We determine the biaxial strain in the (100) plane for which the volume per atom of Cs2Rb2BrCl3 (P4mm) comes to 35.57 Å³, within 0.05 Å³, by a sequence of calculations with PBE in the unnamed code. At settings other than -0.8, 0, +0.8 and +1.6 %, no runs could be done.

At 0 %, the first calculation yields 35.92 Å³. The current result is too high, and stretching a crystal usually gives it more volume. This fixes the side on which the next setting is chosen. At -0.8 % the calculation gives 35.59 Å³. The deviation from the target is now within the tolerance, and the search is concluded.